Finding the biaxial strain in the (001) plane that gives Si3Ge3N8 (Pm) a chosen in-plane stress

This search looks for the biaxial strain in the (001) plane that gives Si3Ge3N8 (Pm) an in-plane stress of -5.86 GPa, to within 0.60 GPa. Each run is a MACE-MPA-0 calculation in MACE 0.3.16. Runs can be made at -1.5, -0.75, +0.75 and +1.5 % only.

A first calculation at +1.5 % yields 5.20 GPa.

The last result was too high. In general, more stretching needs more tensile stress. This led to -0.75 % as the next setting, with a result of -2.85 GPa.

A linear estimate from the last two runs puts the target near -1.59 %. The closest setting is -1.5 %, which gives -5.84 GPa.

This is within the tolerance, and the search ended.